Choosing among crystals that contain arsenic by minimum direct gap

Among 10 crystals that contain arsenic, which one has a minimum direct gap of 3.0 eV, to within 0.1 eV? Each candidate is calculated in turn with r2SCAN+D3(BJ)-ATM, using the unnamed code. The table below lists the formation energy of every candidate, taken from earlier calculations.

| candidate | formation energy (eV/atom) |
|---|---|
| GaIn3Sb2AsP (Pm) | -0.27 |
| AlInSbAs (P3m1) | -0.32 |
| In2AsP (P-4m2) | -0.36 |
| Sr2ZnAsP (Cmc2_1) | -1.15 |
| In2AsP (Pmn2_1) | -0.37 |
| Ga3InAsP3 (Amm2) | -0.45 |
| Ga7AsP6 (Cm) | -0.51 |
| CdGeAs2 (I-42d) | -0.14 |
| CaInAsO (P6_3mc) | -1.65 |
| CaAlAsO (P6_3mc) | -2.09 |

For crystals that contain arsenic, previous calculations suggest that as the formation energy rises, the minimum direct gap tends to fall. We choose the next candidate on that basis.

For CdGeAs2, the first candidate, the calculated minimum direct gap is 0.2 eV. Too low. A lower formation energy should help, so CaInAsO is next, with a formation energy of -1.65 eV/atom. It gives 1.3 eV. Since the value is too low, we try CaAlAsO, whose formation energy is lower at -2.09 eV/atom. The result is 3.0 eV. As this falls within the tolerance, the search ends with this crystal, after three runs in total.